# A target volume per atom among crystals that contain lithium

The question: which of 12 crystals that contain lithium has a volume per atom of 8.822 Å³, within 0.600 Å³? We calculate the volume per atom with LDA in Quantum ESPRESSO, one candidate at a time. Here are the candidates with their known mean atomic mass:

| candidate | structure | mean atomic mass (u) |
|---|---|---|
| NaLiO | P6_3/mmc | 15.31 |
| LiGa2Ru | Heusler | 61.86 |
| Li7TaS6 | R3 | 30.13 |
| LiCdPtSn | F-43m | 108.28 |
| LiNbO3 | R-3 | 29.57 |
| Li2NbOsSe6 | R3 | 77.08 |
| LiLa | CsCl type | 72.92 |
| KLiS | half-Heusler | 26.03 |
| Li8GeO6 | P6_3cm | 14.94 |
| LiTaO3 | R3c | 47.18 |
| LiCdPdSn | F-43m | 86.12 |
| NaLiNb2O6 | R3 | 31.17 |

Earlier results give a guide for crystals that contain lithium: when the mean atomic mass is higher, the volume per atom is mostly larger as well.

The first candidate is Li2NbOsSe6, and its volume per atom comes out as 19.070 Å³. That is too high, so next we take a crystal with a lower mean atomic mass: KLiS, whose mean atomic mass is 26.03 u. It gives 24.212 Å³. The result for KLiS moved away from the target, against the rule of thumb, so the mean atomic mass is not all that counts. We carry on with the search. Since the result is above the target, we pick Li8GeO6, with a lower mean atomic mass of 14.94 u. Result: 8.827 Å³. Li8GeO6 meets the target with 8.827 Å³, after three runs in total.